The question considered here is at which biaxial strain in the (010) plane the mean nearest-neighbour distance of HfTiGe2O8 (C2/m) reaches 1.903 Å, to within 0.002 Å. It is answered by calculations with r2SCAN in VASP. Calculations can be performed only at the following settings: -2, -1, 0, +1 and +2 %.

Starting at 0 %, one obtains 1.922 Å. The value obtained so far is too high. Since stretching a crystal usually moves its atoms apart, the next run is made at −2 %, which gives 1.902 Å. This value lies within the tolerance, so no further runs are needed. Exactly 1.903 Å would, on interpolation between the runs, correspond to a setting of about −1.90 %.